At which pressure does the band gap of In2B3N5 (Fmm2) reach 1.700 eV, within 0.008 eV? Calculations with rev-vdW-DF2 in Quantum ESPRESSO 7.5 answer this question. Runs are restricted to 0, 0.5, 1 and 1.5 GPa, and no intermediate settings can be computed.

At 0 GPa, the first run gives 1.851 eV. Because the opening run already used the outermost setting and came out too high, the search could move in one direction only. The next run used 0.5 GPa, with the result 1.830 eV. Moving further in the same direction, to 1 GPa, yields 1.769 eV. Drawing a straight line through the last two results puts the target near 1.57 GPa, so the next run is at 1.5 GPa. It gives 1.698 eV. The target of 1.700 eV is met within the tolerance, and no further runs are needed.